This search looks for the biaxial strain in its plane at which SnSe2 (single layer) reaches a maximum zone-centre phonon frequency without LO shift of 266.74 cm⁻¹, within 1.00 cm⁻¹. I ran the calculations with PBEsol in GPAW. My runs are restricted to a fixed set of settings, namely -1.5, 0, +1.5 and +3 %.

At 0 %, the first result was 259.62 cm⁻¹. With the value too low and only one run done, I chose +3 % as a probe. It gave 245.10 cm⁻¹. From a straight line through the last two runs I expected the target near -1.5 %. The run at -1.5 %, the nearest setting, gave 266.93 cm⁻¹. The result lies within the tolerance of the target, so no further runs are needed.